The question here is what share of S replaced by Se brings the electron affinity of TiS2 (single layer) to 5.84 eV, to within 0.02 eV. Calculations with PBEsol in Quantum ESPRESSO answer it. These runs start from structures that PBE had already relaxed. For this check, the available settings are 0, 25, 50 and 100 %, so the answer has to come from one of those.

Run 1 at 100 % comes out at 5.69 eV. The value from the first run is too low, and that run used the end setting of the range. So the only settings worth trying are on the opposite side. With 50 % the result is 5.84 eV. So 50 % it is, with 5.84 eV, close enough to 5.84 eV. That took two runs.